The task is to find the biaxial strain in the (001) plane at which the mean nearest-neighbour distance of Li9BiSb2 (Immm) reaches 2.793 Å, within 0.002 Å. We answer this with HSE06 calculations in the unnamed code. Calculations are limited to this set: -1.5, -0.75, 0, +0.75 and +1.5 %.

The first run, at 0 %, gives 2.827 Å.

A value that is too high has to be corrected, and because stretching a crystal usually moves its atoms apart, the correction means going to −1.5 %. That run gives 2.793 Å.

This is within the tolerance of the target, so the search stops here.